At which biaxial strain in the (0001) plane does the density of TaW2MoSe8 (P3m1) come to 8.789 g/cm³, within 0.030 g/cm³? I tried to answer this with PBE+D3(BJ) calculations in GPAW 26.7.0. I could only run the calculations at -3.6, -2.4, -1.2 and 0 %, so the answer has to come from those settings.

At -2.4 %, the result is 9.128 g/cm³. So far the value was too high. It is well established that stretching a crystal usually lowers its density, so the next setting to try was -1.2 %, and it gave 8.949 g/cm³.

Drawing a straight line through the last two results, I expect the target near -0.1 %. I ran the closest available setting, 0 %, and got 8.773 g/cm³. Since this is within the tolerance, there was no need for another run.